I look among 9 crystals of the CsCl type for one with a maximum zone-centre phonon frequency without LO shift of 253.7 cm⁻¹, within 6.0 cm⁻¹. Each candidate is calculated separately with WC in Quantum ESPRESSO 7.5.

For each candidate, the volume per atom is known from earlier work, and I collect the values in the following table.

| candidate | volume per atom (Å³) |
|---|---|
| AlNi | 11.75 |
| NiGe | 12.63 |
| FeCo | 11.04 |
| InPd | 17.25 |
| YZn | 21.74 |
| ScRu | 15.94 |
| CoPt | 13.16 |
| AlCo | 11.24 |
| AlPt | 14.40 |

For crystals of the CsCl type, a larger volume per atom has mostly gone with a lower maximum zone-centre phonon frequency without LO shift in earlier results, and this guides my choice. I begin the search with CoPt and obtain 205.0 cm⁻¹. I need a higher value, so I go to a crystal with a smaller volume per atom. For FeCo, with 11.04 Å³, I get 255.1 cm⁻¹. This is the crystal I was after, which ends the search.